Among 11 crystals that contain molybdenum, which reaches a minimum direct gap of 3.091 eV to within 0.030 eV? GPAW 26.7.0 calculations with PBE0@PBE, one candidate at a time, will tell. Relaxation of the structures had been done earlier, with rev-vdW-DF2. The candidates and their known mean atomic mass:

```
candidate   structure  mean atomic mass (u)
WMo2Se2S4        P3m1                 73.55
Mo4TeSe5S2       P3m1                 80.86
Mo2TeSe2S        P3m1                 84.92
WMoTe4             Cc                131.70
WMoO6            Amm2                 46.97
WMoS4              Cc                 68.01
WMoTe4             Cm                131.70
WMoS4            Pmma                 68.01
WMoSeS3            Pm                 75.82
WMo2Te6          P3m1                126.82
WMo3Te8          Pmm2                124.37
```

Earlier results for crystals that contain molybdenum show that those with a higher mean atomic mass mostly have a smaller minimum direct gap. This guides the choice of candidates.

We start with Mo4TeSe5S2 and obtain 1.452 eV.

The result is below the target. We move to a lower mean atomic mass and take WMoS4 (Cc) (68.01 u), which gives 2.354 eV.

The value falls short of the target, so the next candidate has a lower mean atomic mass. WMoO6, at 46.97 u, gives 3.101 eV.

The crystal fits the target 3.091 eV. The search is finished.